This search looks among 12 crystals of two elements for a density of 6.938 g/cm³ within 0.400 g/cm³. Candidates are taken one by one, and each is calculated with r2SCAN in the unnamed code.

For all candidates, the mean atomic mass is known in advance:

```
candidate             mean atomic mass (u)
Cd2Ge (antifluorite)                  99.1
Zr3Bi (P6_3/mmc)                     120.7
Ti4Al3 (P6/mmm)                       38.9
GeSe2 (C222_1)                        76.9
AlCd (R-3m)                           69.7
SiSn (Cm)                             73.4
NaIn (Fd-3m)                          68.9
Ta4Nb (I4/m)                         163.3
NbRu2 (I4/mmm)                        98.3
La2O3 (R-3)                           65.2
PtMo (P4/mmm)                        145.5
Si3As4 (Fd-3m)                        54.8
```

We can use a trend from earlier results for crystals of two elements: those with a higher mean atomic mass mostly show a higher density.

1. The search begins with Ti4Al3, for which the density is 3.997 g/cm³.
2. The result is too low. Going to a higher mean atomic mass leads us to NaIn (mean atomic mass 68.9 u), with a result of 4.654 g/cm³.
3. The value is too low. Cd2Ge, whose mean atomic mass is higher at 99.1 u, comes next and gives 7.096 g/cm³.

This crystal meets the target within the tolerance, and no further candidates need to be checked.